### Tuning the change in volume per atom of B4As2PN (Pmm2) through the pressure

At what pressure does the change in volume per atom of B4As2PN (Pmm2) come to -4.748 %, within a tolerance of 0.400 %? This is settled by calculations at the PBE+D3(BJ) level in VASP. Calculations are, however, available only at 1.5, 3, 4.5 and 6 GPa, so the answer must be drawn from these settings alone.

The first run, at 3 GPa, gives -9.271 %. The value falls short of the target. Since one run alone does not reveal the direction of change, a further calculation is performed at 1.5 GPa, yielding -4.834 %. This falls within the tolerance, and the search concludes after two runs.